## Locating a desired volume per atom among crystals that contain gold

To find which of 12 crystals that contain gold has a volume per atom of 31.261 Å³ within 0.700 Å³, I calculated the candidates one by one using MACE 0.3.16 at the MACE-MPA-0+D3(BJ) level.

Below, each candidate is listed with its mean atomic mass, which is already known.

\begin{tabular}{lrr}
\hline
candidate & structure & mean atomic mass (u) \\
\hline
NbAuSe2O7 & Cmcm & 50.9 \\
AuI & P4\_2/ncm & 161.9 \\
RbLaAu4O8 & I-4 & 81.4 \\
Au2ICl & P4mm & 139.1 \\
RbAuTe & Pmma & 136.7 \\
AuSbP2Se6 & C2 & 85.5 \\
CsAuO & Cmcm & 115.3 \\
AuCl & P4\_2/ncm & 116.2 \\
InAuSe2 & P-4m2 & 117.4 \\
AuBr & P4\_2/ncm & 138.4 \\
AgAuS & Cmcm & 112.3 \\
KLaAu4O8 & I-4 & 78.1 \\
\hline
\end{tabular}

For crystals that contain gold, earlier results indicate that the volume per atom is mostly larger where the mean atomic mass is higher. I chose the candidates accordingly.

A first calculation for InAuSe2 gave 27.576 Å³. With the result too low, a higher mean atomic mass was called for, and AuBr (138.4 u) came next, giving 27.451 Å³. Against expectation, AuBr moved the value away from the target, and the mean atomic mass is therefore not the whole story. To bring the value up, I chose AuI, whose mean atomic mass is higher at 161.9 u. Its result was 31.617 Å³. That places the crystal within the tolerance, and the search among the candidates ended there.